This search goes through 8 crystals of space group Pmmn, calculating one effective hole mass at a time with PBEsol in GPAW, until one comes within 0.1 mₑ of 1.5 mₑ.

Earlier calculations give the band gap for every candidate, as shown in the following table.

```
candidate  band gap (eV)
Mg2Hg2OF6            2.0
CsRbO2               1.8
Cs3CuGe4             0.9
Mg2Zn2OF6            3.7
TiSiGe2O8            1.6
Cs3AgGe4             0.9
Li6BiSb              0.5
SiGe2SnO8            1.7
```

For crystals of space group Pmmn, a larger band gap has mostly gone together with a larger effective hole mass in earlier results, and this helps us decide which candidate to try.

We begin with Cs3CuGe4. Its effective hole mass comes out as 0.4 mₑ.

The value falls short of the target, so we go to a larger band gap. For CsRbO2 (band gap 1.8 eV), the result is 2.2 mₑ.

From a linear estimate, a band gap of about 1.4 eV should hit the target. Of the remaining crystals, TiSiGe2O8 is closest at 1.6 eV, and its result is 1.5 mₑ.

This crystal is the one we were looking for, so the search ends after three runs.